Search for a target volume per atom among crystals that contain nitrogen

This section searches 13 crystals that contain nitrogen for a crystal with a volume per atom of 25.2 Å³, allowing a deviation of 0.3 Å³. Calculations with PBE in VASP are carried out for one candidate after another. For all candidates, the mean atomic mass is available in advance, as shown below.

| candidate | structure | mean atomic mass (u) |
|---|---|---|
| Al2Ge3B3N | P4/mmm | 35.37 |
| ZnSiN2 | Pna2_1 | 30.37 |
| Al3Si2N3 | P1 | 22.39 |
| Al8N7 | Cm | 20.93 |
| HoMoN2 | P3m1 | 72.22 |
| ScSb2N3 | P6/mmm | 55.08 |
| BiTe2N | I4/mmm | 119.55 |
| YNb3N6 | Fm-3m | 45.17 |
| Mg2TiN2 | P6_3/mmc | 24.90 |
| W2BiN4 | I4/mmm | 90.38 |
| GaN | P4_12_12 | 41.87 |
| Sc2AlN3 | P4/mmm | 26.49 |
| Mg3ZrN | Pm-3m | 35.63 |

Earlier results for crystals that contain nitrogen show that those with a higher mean atomic mass mostly have a larger volume per atom. This guides the choice of candidates.

Starting with YNb3N6, the search obtains a volume per atom of 13.8 Å³. Because the last result is too low, the search moves to a crystal with a higher mean atomic mass, namely BiTe2N (119.55 u). The result is 25.0 Å³. This is close enough to the target of 25.2 Å³, and the search among the crystals ends here.